Using GLLB-SC in GPAW, we calculate the minimum direct gap of 10 crystals of space group C2/m one by one until one reaches 0.79 eV within 0.10 eV. The structures come from a prior relaxation with rev-vdW-DF2.

The following table lists the mean atomic mass, known beforehand for every candidate.

```
candidate	mean atomic mass (u)
GeSnBi4Te8	146
SnPbCl4	78
CdSnCl4	62
CdSnBr4	92
FeTe2C2N2	52
Sn2OF2	58
CdSnI4	123
WMoTe4	132
CdSn3O4	67
WMoTe3Se	124
```

The choice follows a trend in earlier results for crystals of space group C2/m: a higher mean atomic mass usually comes with a smaller minimum direct gap. CdSnCl4 comes first and gives 4.88 eV. Since the value lies above the target, we choose a higher mean atomic mass and calculate GeSnBi4Te8 (146 u), which gives 0.81 eV. This crystal meets 0.79 eV, and the search concludes.